We search 13 crystals that contain carbon for a density of 9.8 g/cm³, allowing 0.4 g/cm³ either way. One candidate at a time, the density is calculated with AM05 in SIESTA 5.4.2.

Here is the mean atomic mass of each candidate, known before the search begins.

```
candidate,structure,mean atomic mass (u)
Li6SeC,R-3m,17
Ga2Au2C3,R3m,81
Si3Sn2C,Imm2,56
TaNb2CN2,Cm,68
Ti3Mo3C5,Cm,45
Ta4NbC5,R-3m,88
MoSiC2,P3m1,37
TiMoCN,P3m1,42
Ba3C,P6_3/mcm,106
Cu2C,Pnnm,46
Li4Tl2CS,R-3m,60
SrCu4TeC,R3m,69
Ta2GaC,P6_3/mmc,111
```

We can use what earlier results tell us about crystals that contain carbon. In these, the ones with a higher mean atomic mass mostly also have a higher density, and this steers the search.

1. The search opens with Ta4NbC5, whose calculated density is 13.3 g/cm³.
2. Too high. The next candidate should have a lower mean atomic mass, so we pick Li4Tl2CS, with 60 u, and get 5.5 g/cm³.
3. That is too low, so next we take a crystal with a higher mean atomic mass: SrCu4TeC, whose mean atomic mass is 69 u. It gives 7.0 g/cm³.
4. Joining the last two results with a straight line points to a mean atomic mass of about 86 u. Among the remaining crystals, Ga2Au2C3 is closest with 81 u. It yields 9.6 g/cm³.

This is the crystal that meets the target, found after four runs.